### Setting the volume per atom of SnTe (CsCl type) by pressure

At which pressure does the volume per atom of SnTe (CsCl type) come to 26.66 Å³, within 0.20 Å³? Calculations with WC in Quantum ESPRESSO answer this. Only the settings 0, 2, 4 and 8 GPa can be run.

The search starts at 0 GPa, which gives 27.73 Å³. Value so far: too high. Known behaviour: pressure lowers the volume per atom. Next setting: 2 GPa, result 26.77 Å³. This is within tolerance of the target, and the search ends.